Controlling the mean nearest-neighbour distance of ScInN2 (R-3m) by biaxial strain in the (0001) plane

The question is at which biaxial strain in the (0001) plane the mean nearest-neighbour distance of ScInN2 (R-3m) reaches 2.298 Å, within 0.003 Å. Calculations with PBE in Quantum ESPRESSO answer it. Calculations are available only at -2.4, -1.2, 0, +1.2 and +2.4 %, so the answer must be chosen from these settings.

At 0 %, the starting point, the result is 2.284 Å. Because stretching a crystal usually moves its atoms apart, a value that is too low calls for a move to +1.2 %. That setting gives 2.299 Å. With this result inside the tolerance, the search stops. Interpolation between the runs puts the exact value of 2.298 Å at about +1.12 %.